This search targets a density of 9.88 g/cm³ (within 0.20 g/cm³) among 10 crystals of space group I4/mcm. I calculate candidates one by one with PBEsol in VASP. Each candidate's mean atomic mass is known in advance, as listed in the following table.

```
candidate  mean atomic mass (u)
Mo2B                       67.6
Cr2B                       38.3
RuSn2                     112.8
Cr5SiB2                    38.7
CaMoO3                     36.8
KHBr2                      50.0
W2B                       126.2
InAgI2                    119.1
ZnPbSe2                   107.6
MgSb2                      89.3
```

I guide the selection by a trend seen in earlier results for crystals of space group I4/mcm: a higher mean atomic mass mostly comes with a higher density.

For the first candidate, Cr5SiB2, the calculation gives 6.54 g/cm³.

Since the value is too low, the next candidate should have a higher mean atomic mass. I take Mo2B (67.6 u), which yields 9.38 g/cm³.

The result falls short of the target. I therefore choose ZnPbSe2, whose mean atomic mass is higher at 107.6 u, and obtain 7.86 g/cm³.

ZnPbSe2 does not follow the rule of thumb, indicating that factors other than the mean atomic mass also count. With the result below the target, I move to W2B, whose mean atomic mass of 126.2 u is higher. The calculation gives 17.23 g/cm³.

From a linear estimate based on the last two results, I expect the target near a mean atomic mass of 111.6 u. The nearest remaining candidate is RuSn2, at 112.8 u, which yields 9.74 g/cm³.

The value agrees with 9.88 g/cm³ within the tolerance, so this crystal is the answer to the search.